We want to find, among 10 crystals that contain silver, a crystal whose longitudinal speed of sound is 4.09 km/s, allowing 0.08 km/s. The longitudinal speed of sound is calculated for one candidate after another with PBEsol in GPAW.

Each candidate's mean atomic mass is known in advance. Here they are.

<table>
<tr><th>candidate</th><th>structure</th><th>mean atomic mass (u)</th></tr>
<tr><td>Na2Ag2TeSe</td><td>P4mm</td><td>78.0</td></tr>
<tr><td>BeAg2PbS4</td><td>I-42m</td><td>70.0</td></tr>
<tr><td>Sc4Ag3Rh</td><td>Im-3m</td><td>75.8</td></tr>
<tr><td>AlCdAgHgTe4</td><td>I-4</td><td>119.8</td></tr>
<tr><td>TiAg4S4</td><td>I-42m</td><td>67.5</td></tr>
<tr><td>Ag2PbAsI</td><td>P3m1</td><td>125.0</td></tr>
<tr><td>Cs2AgBiBr6</td><td>Fm-3m</td><td>106.2</td></tr>
<tr><td>AgRu3</td><td>P4/mmm</td><td>102.8</td></tr>
<tr><td>CdAg2SiS4</td><td>I-42m</td><td>60.6</td></tr>
<tr><td>Mg3Ag2Te4</td><td>P-43m</td><td>88.8</td></tr>
</table>

Among crystals that contain silver, a higher mean atomic mass has mostly gone with a lower longitudinal speed of sound in earlier results. We use this to decide which candidate to try.

We start with Mg3Ag2Te4, which gives 3.37 km/s.

That is too low, so we turn to a crystal with a lower mean atomic mass: BeAg2PbS4, whose mean atomic mass is 70.0 u. It gives 4.04 km/s.

The search is complete after two runs, since this crystal meets the requirement.